The task is to find which of 17 films with (11-20) faces has an electron affinity of 2.1 eV, within 0.1 eV. The electron affinity is calculated one candidate at a time with PBEsol in VASP 6.6.1. We already have the band gap of each candidate from previous calculations. They are:

```
candidate             crystal structure                    film  band gap (eV)
Al2GaAsP2(11-20)                   P3m1                   5.9 Å           0.34
Tl3IBr2(11-20)                    P-6m2                   9.1 Å           2.28
Ga2SbAs(11-20)                        –  8 Å, As at the surface           0.73
K3Ca3C3S2O7F3(11-20)                  –   8 Å, S at the surface           3.45
Zn2Hg3Te4Se(11-20)                  R3m                   4.4 Å           1.66
Ga4CdSb4S(11-20)                    R3m                   4.3 Å           1.16
SrCd2Sb2(11-20)                   P-3m1                   7.1 Å           0.36
Li3AgPCl(11-20)                     R3m                   3.5 Å           1.29
Al4InSb5(11-20)                     R3m                   4.4 Å           1.32
Al2InSb3(11-20)                    P3m1                   8.9 Å           0.70
AlB4As5(11-20)                      R3m                   3.5 Å           1.32
Ga2In2Sb3As(11-20)                    –  9 Å, As at the surface           1.01
SrCdSnH2(11-20)                    P3m1                  14.2 Å           0.24
AlIn2Sb2As(11-20)                  P3m1                   4.4 Å           1.34
MgZnS2(11-20)                       R3m                   3.9 Å           3.16
MgZnHgTe3(11-20)                   P3m1                   4.5 Å           2.04
AlIn4As2P3(11-20)                   R3m                   4.2 Å           1.72
```

The choice is guided by earlier results for films with (11-20) faces: in those, a larger band gap mostly came with a smaller electron affinity. The search begins with Zn2Hg3Te4Se(11-20). Its electron affinity is 3.6 eV. This is more than the target, which points toward a larger band gap. K3Ca3C3S2O7F3(11-20), with 3.45 eV, gives 2.1 eV. This crystal is the answer, since its result is within the tolerance of the target.